## Selection by Debye temperature among crystals that contain gallium

The aim is to find which of 12 crystals that contain gallium has a Debye temperature of 410.32 K, within 6.00 K. The Debye temperature is calculated for one candidate at a time with GFN1-xTB in tblite.

For each candidate, the mean atomic mass is known in advance. The values are:

```
candidate             mean atomic mass (u)
Ga4SbAsP2 (P-42m)                     67.2
GaAlP2 (Pmn2_1)                       39.7
MgGa4CdO8 (F-43m)                     38.8
AlGa3SbP3 (R3m)                       56.4
Al2Ga2SbAs2P (Aem2)                   62.0
Al5GaP6 (P31m)                        32.5
Al3GaP4 (Pm)                          34.3
Al2GaBAs4 (P-42m)                     54.3
AlGa4As4N (R3m)                       62.0
Ga5InAs3P3 (Cm)                       65.1
AlGa2In3As3P3 (P31m)                  69.0
Al2GaAs3 (P3m1)                       58.1
```

For crystals that contain gallium, a higher mean atomic mass has in earlier results usually been accompanied by a lower Debye temperature. The next candidate was selected accordingly.

1. Al2GaBAs4 is calculated first and gives 341.33 K.
2. Since the result is too low, GaAlP2 is chosen next for its lower mean atomic mass of 39.7 u. Its calculated value is 412.01 K.

Its value lies within the tolerance, and it is thus the crystal sought.